Using UPET 0.3.1 with PET-MAD-S 1.6, we search for the biaxial strain in the (0001) plane at which the strain normal to the plane of YAlO3 (R-3c) equals -0.457 % to within 0.090 %. Only the following settings can be computed: -2, -1, +1 and +2 %.

Our starting point is +2 %. There the result is -0.871 %. The result is too low. Physics helps with the next choice here: a crystal that is stretched in a plane usually gets thinner across it. Following this, we move to -1 %, which gives 0.460 %. If we draw a straight line through the last two results, it meets the target near +1.1 %. We therefore run at +1 %, the closest available setting, and obtain -0.446 %. Since this falls within the tolerance, the search ends after three runs.

Let us collect the runs from this section in one table, keeping the order in which they were done.

```
strain (%)	normal strain (%)
2	-0.871
-1	0.460
1	-0.446
```